V3Mn3Sn2 (P-6m2): the biaxial strain in the (0001) plane required for a given maximum atomic spin moment

The biaxial strain in the (0001) plane at which the maximum atomic spin moment of V3Mn3Sn2 (P-6m2) reaches 1.37 μB, within 0.02 μB, was determined by calculations with PBEsol in Quantum ESPRESSO. The answer has to be looked for among -0.8, 0, +0.8 and +1.6 %, since runs are possible at these settings only.

The search was started at −0.8 %, where 1.59 μB was obtained. Since the first run already used an extreme setting and its value came out too high, the search could only continue in one direction. The next run was made at 0 %, which gave 1.52 μB. A straight line through the last two results gives about +1.71 % for the target. The nearest available setting is +1.6 %, which gave 1.27 μB. The last two runs, joined by a straight line, reach the target at about +0.96 %. The run at +0.8 %, the nearest available setting, gave 1.38 μB. This lies within the tolerance, and the search was stopped after four runs.